Target: an in-plane stress of -1.293 GPa for ZnAl2Se4 (I-42m), within 0.200 GPa. Calculations with HISS in the unnamed plane-wave code search over biaxial strain in the (110) plane. The search is limited to runs at -2, -1, +1 and +2 %.

The search starts at -2 % and gets -2.406 GPa. Because more stretching needs more tensile stress, a value that is too low points to +1 %. That setting gives 1.082 GPa. A linear estimate from the last two runs puts the target near -1.0 %. The closest setting, -1 %, yields -1.160 GPa. The result lies within tolerance, and the search is complete after three runs.